PBE+D3(BJ) calculations with VASP locate the biaxial strain in the (010) plane giving AuTeI (P2_1/c) an in-plane stress of −0.69 GPa (tolerance 0.09 GPa). The accessible settings are restricted to -3, -1.5, +1.5 and +3 %.

We begin at +3 % and obtain 0.85 GPa. Because more stretching needs more tensile stress, a value that is too high points to +1.5 %. It gives 0.44 GPa. The last two results, joined by a straight line, meet the target near −2.6 %. At −3 %, the closest available setting, the value is −0.87 GPa. The target falls between −3 % and +1.5 %. The intermediate setting −1.5 % gives −0.44 GPa. Settings −3 % and −1.5 % are neighbours whose results enclose the target of −0.69 GPa. Neither is within tolerance, so no setting qualifies. The closest result, −0.87 GPa, comes from −3 %. A linear estimate places the target at about −2.4 %.